The following question is considered: at which strain along [11-20] under uniaxial stress is a uniaxial stress of -0.422 GPa obtained for ZnCoTe2 (P-3m1), within 0.070 GPa? It is answered by calculations with PET-OMat-S in UPET 0.3.1. The settings open to calculation are restricted to -1.5, -0.75, +0.75 and +1.5 %.

The first run, at +0.75 %, gives 0.261 GPa. Because the current result is too high and more stretching needs more tensile stress, the search proceeds to -1.5 %. The value found there is -0.748 GPa.

A straight line through the last two runs reaches the target at about -0.77 %. The nearest available setting is -0.75 %, which gives -0.383 GPa. With this result the target of -0.422 GPa is reached within the tolerance, and the search is ended.